Search log for MoS2 (single layer): which strain along the line at right angles to a shortest lattice vector under uniaxial stress gives a band gap of 1.53 eV, with a tolerance of 0.01 eV? Each point is a PW91 calculation in FLEUR MaX-R8.1. No relaxation was part of these runs. The structures had already been relaxed with PBE. Only -1.6, -0.8, 0, +0.8 and +1.6 % are available as settings for the runs.

At 0 %, the first calculation returns 1.67 eV. Above target so far. To find out which way to go, the next run is at −1.6 % and gives 1.75 eV.

The last step moved away from the target, so the search turns to +1.6 % on the opposite side, with 1.53 eV. That is within tolerance, so the search stops here.